# Target maximum zone-centre phonon frequency without LO shift: a search among crystals that contain indium

Target: a maximum zone-centre phonon frequency without LO shift of 337.37 cm⁻¹, within 2.00 cm⁻¹, among 10 crystals that contain indium. Candidates are calculated sequentially with GFN1-xTB in tblite. For reference, the table below lists the bulk modulus of every candidate, taken from earlier calculations.

| candidate | structure | bulk modulus (GPa) |
|---|---|---|
| Al4In3As3P4 | R3m | 63.9 |
| AlIn6As3P4 | R3m | 60.9 |
| In8As5P3 | Pm | 58.0 |
| Al3In3AsP5 | P3m1 | 66.7 |
| GaIn5BiP5 | Pmm2 | 62.3 |
| Al2GaIn2P5 | C2 | 70.8 |
| In5AsP4 | Imm2 | 64.5 |
| Al2In5As3P4 | R3m | 61.0 |
| Al5InP6 | Pmm2 | 69.7 |
| In4SbP3 | I-42m | 63.0 |

Earlier results for crystals that contain indium show that those with a higher bulk modulus mostly have a higher maximum zone-centre phonon frequency without LO shift, and this guides the choice of the next candidate. The calculation for Al2GaIn2P5, the first candidate, yields a maximum zone-centre phonon frequency without LO shift of 400.45 cm⁻¹. The result lies above the target. We therefore move to a lower bulk modulus and try GaIn5BiP5 (62.3 GPa), which gives 342.80 cm⁻¹. Drawing a straight line through the two most recent results points to a bulk modulus near 61.5 GPa. We therefore try Al2In5As3P4 (61.0 GPa) and obtain 362.98 cm⁻¹. Against the rule of thumb, Al2In5As3P4 takes the value further from the target. Clearly the bulk modulus is not all that matters, and the search goes on. Since the value is too high, In8As5P3 is tried next because of its lower bulk modulus of 58.0 GPa. Its result is 338.22 cm⁻¹. With this result inside the tolerance, the crystal sought has been found.